The ionisation energy was to come to 7.967 eV, within 0.060 eV, for one of 10 films that contain bromine. The candidates were calculated singly with HSE06 in Quantum ESPRESSO. The crystal structures had been relaxed with PBEsol beforehand.

The candidates, with their band gap from earlier calculations, were as follows.

| candidate | crystal structure | film | band gap (eV) |
|---|---|---|---|
| CsBr(001) | rock salt | 7.2 Å | 5.31 |
| Ba2BrCl3(001) | – | 9 Å, Br at the surface | 6.20 |
| Li2IBr(11-20) | – | 8 Å, I at the surface | 5.68 |
| LiAg2BrCl2(11-20) | P3m1 | 7.7 Å | 3.44 |
| Sr4H7Br(001) | – | 14 Å, Br at the surface | 4.32 |
| RbBr(001) | rock salt | 13.6 Å | 5.35 |
| Li2BrF(11-20) | – | 8 Å, F at the surface | 5.93 |
| Si4Br(0001) | – | 13 Å, H-capped, Br at the surface | 1.24 |
| Li2BrCl(11-20) | – | 8 Å, Cl at the surface | 6.43 |
| LiBr(10-10) | wurtzite | 7.2 Å | 6.12 |

Earlier results for films that contain bromine showed that those with a larger band gap mostly had a higher ionisation energy. This guided the choice of candidates.

The search began with Si4Br(0001), which gave 5.614 eV.

Too low, so the search moved to a larger band gap, choosing LiBr(10-10) at 6.12 eV. It gave 7.939 eV.

That result was within the tolerance, and the search among the crystals ended with this one.